### Selecting from films with (001) faces by ionisation energy

The question is which of 9 films with (001) faces reaches an ionisation energy of 5.87 eV, with a tolerance of 0.10 eV. Candidates are calculated individually with r2SCAN in GPAW.

For each candidate, the mean nearest-neighbour distance from earlier calculations is given below.

\begin{tabular}{lrrr}
\hline
candidate & crystal structure & film & mean nearest-neighbour distance (Å) \\
\hline
BaSe(001) & rock salt & 10.0 Å & 3.2858 \\
CaSe(001) & rock salt & 14.7 Å & 2.9411 \\
AlAs(001) & Pa-3 & 3.5 Å & 2.3928 \\
NaBF4(001) & Cmcm & 10.3 Å & 1.5481 \\
PbSe(001) & rock salt & 15.6 Å & 2.9483 \\
SrTe(001) & rock salt & 13.4 Å & 3.3179 \\
NaCl(001) & rock salt & 11.2 Å & 2.7787 \\
BaS(001) & rock salt & 16.1 Å & 3.1704 \\
MgS(001) & rock salt & 15.5 Å & 2.5702 \\
\hline
\end{tabular}

The candidates are films with (001) faces. For such films with (001) faces, earlier results link a larger mean nearest-neighbour distance with a lower ionisation energy in most cases. The choice relies on this link.

The first calculation, for SrTe(001), yields an ionisation energy of 4.75 eV.

To bring the value up, PbSe(001) is calculated next, with a smaller mean nearest-neighbour distance of 2.9483 Å. It yields 4.58 eV.

Against the trend, PbSe(001) moves the result away from the target. The search continues, with mean nearest-neighbour distance treated as a guide rather than a rule. To bring the value up, MgS(001) is calculated next, with a smaller mean nearest-neighbour distance of 2.5702 Å. It yields 5.72 eV.

Fitting a straight line to the last two points gives a target mean nearest-neighbour distance near 2.5204 Å. AlAs(001), with 2.3928 Å, is the nearest candidate left and gives 5.86 eV.

This is within the tolerance. The search ends after four runs with this crystal.